Among 13 crystals that contain arsenic, which one has a shear modulus of 63.8 GPa, within 2.0 GPa? Calculations with SevenNet-0 in SevenNet 0.13.0 check one candidate at a time.

The formation energy of every candidate is known from earlier calculations. Here they are.

| candidate | formation energy (eV/atom) |
|---|---|
| TaWMoAs3 (P3m1) | −0.2094 |
| ZnInNiAs (P3m1) | −0.1661 |
| Ta3Nb3As2P4 (Imm2) | −0.7907 |
| Ta2V2Si4AsP3 (I4mm) | −0.5189 |
| NbAsO4 (Cmmm) | −1.7673 |
| AlGa5As5P (P3m1) | −0.3826 |
| BaNi2GeAs (C2/m) | −0.6152 |
| Ga3InSb2As2 (Pm) | −0.1878 |
| Zn2SiSnAs4 (Ama2) | −0.1620 |
| GaIn4As5 (Imm2) | −0.2457 |
| Al2In2BiAs3 (R3m) | −0.2308 |
| MnCr2As3 (P-3m1) | −0.2593 |
| Al3SbAs2 (Cm) | −0.3828 |

For crystals that contain arsenic, those with a higher formation energy mostly have a lower shear modulus. This guides the choice.

The calculation for ZnInNiAs comes first. It gives a shear modulus of 13.2 GPa. That is too low. So a crystal with a lower formation energy is next: NbAsO4, with −1.7673 eV/atom. It gives 64.0 GPa. This is the crystal we were looking for.